The task is to find the strain along [0001] under uniaxial stress at which the density of MgSnAs2 (R3m) reaches 4.534 g/cm³, within 0.006 g/cm³. We answer it with PBEsol calculations in the unnamed code. Calculations are available only at -4.5, -3, -1.5 and 0 %, so the answer has to be chosen from among these settings.

We begin at -3 % and obtain 4.492 g/cm³.

As the value we have is too low, we use the fact that stretching a crystal usually lowers its density to decide where to go next. This points to -4.5 %, for which the calculation gives 4.532 g/cm³. This meets the target of 4.534 g/cm³ within the tolerance, which ends the search.